### Finding a target effective hole mass among crystals that contain aluminium

We search 10 crystals that contain aluminium for one whose effective hole mass equals 0.172 mₑ within 0.030 mₑ. Each candidate in turn gets a calculation with PBEsol in FLEUR MaX-R8.1. Before these calculations, the crystal structures were relaxed with PBE. Earlier calculations give the minimum direct gap of each candidate, as the following table lists.

```json
[
  {"candidate": "AlP", "structure": "wurtzite", "minimum direct gap (eV)": 2.27},
  {"candidate": "Al3Sb2As", "structure": "P3m1", "minimum direct gap (eV)": 0.30},
  {"candidate": "AlAs", "structure": "zinc blende", "minimum direct gap (eV)": 1.67},
  {"candidate": "Ca3Al2N4", "structure": "C2/c", "minimum direct gap (eV)": 2.48},
  {"candidate": "AlInCdO4", "structure": "R3m", "minimum direct gap (eV)": 1.00},
  {"candidate": "Al3InN4", "structure": "Pm", "minimum direct gap (eV)": 1.96},
  {"candidate": "Al2SbAs", "structure": "R3m", "minimum direct gap (eV)": 0.31},
  {"candidate": "LaLuAl2O6", "structure": "R32", "minimum direct gap (eV)": 4.88},
  {"candidate": "Al4C3", "structure": "R-3m", "minimum direct gap (eV)": 1.95},
  {"candidate": "Al4SbP3", "structure": "Amm2", "minimum direct gap (eV)": 0.45}
]
```

Earlier results for crystals that contain aluminium guide the search. In these crystals, the effective hole mass is mostly larger when the minimum direct gap is larger.

For AlP, the first candidate, the calculated effective hole mass is 0.428 mₑ. A smaller minimum direct gap should bring the value down, so we try Al4C3 (1.95 eV) and find 0.714 mₑ. With Al4C3, the result departs from the target despite the rule of thumb, so the minimum direct gap alone does not settle it. Since the value is too high, we choose AlInCdO4, with a smaller minimum direct gap of 1.00 eV. The calculation gives 2.708 mₑ. AlInCdO4 does not follow the rule of thumb: its result lies further from the target, so more than the minimum direct gap matters. A smaller minimum direct gap should bring the value down, so we try Al3Sb2As (0.30 eV) and find 0.157 mₑ. The crystal thus fulfils the condition, and the search ends after four runs.